This section follows a search for the pressure that gives InN (wurtzite) a mean nearest-neighbour distance of 2.107 Å, within 0.001 Å, the mean nearest-neighbour distance being calculated with LDA in Quantum ESPRESSO. It should be kept in mind that the available settings are restricted to 0, 1.5, 3 and 6 GPa, and no calculation can be performed between or beyond them.

A first calculation at 0 GPa yields 2.133 Å. It is known that pressure usually brings the atoms closer together. With the current value too high, this fixes the side on which the search must continue, and the run with 3 GPa returned 2.119 Å.

Taking the last two results as lying on a straight line gives an estimate of about 5.6 GPa for the target. The closest setting available is 6 GPa, where the calculation gives 2.107 Å. The result falls within the tolerance of the target, and the search is complete after three runs.